Finding the biaxial strain in the (0001) plane at which Ta3Mo3C4 (P3m1) reaches a set density

Search over biaxial strain in the (0001) plane for Ta3Mo3C4 (P3m1). Target density: 11.619 g/cm³ within 0.020 g/cm³. Each run is a PET-OMat-S calculation in UPET. Calculations can be done for -0.8, 0, +0.8 and +1.6 % and for no other settings.

Starting point: 0 %. Result: 11.838 g/cm³. Current value: too high. Since stretching a crystal usually lowers its density, the search moves toward +0.8 %. The run at +0.8 % gives 11.721 g/cm³.

The last two points on a straight line give about +1.50 % for the target. The run goes to +1.6 %, the nearest option, and gives 11.607 g/cm³. The value is within the tolerance. The target was 11.619 g/cm³. Runs made: three runs.